For LiAg3Cl4 (P-43m), the biaxial strain in the (001) plane is varied until the mean nearest-neighbour distance reaches 2.4826 Å within 0.0004 Å. All runs use PBE in VASP 6.6.1. Calculations can be performed at -3, -2, -1 and 0 % only.

A first calculation at -3 % gives 2.4775 Å.

-2 % is chosen next because the value is too low and stretching a crystal usually moves its atoms apart. The calculation returns 2.4800 Å.

A straight line through the last two runs reaches the target at about -1.0 %. The nearest available setting is -1 %, which gives 2.4828 Å.

The target of 2.4826 Å is met within the tolerance after three runs.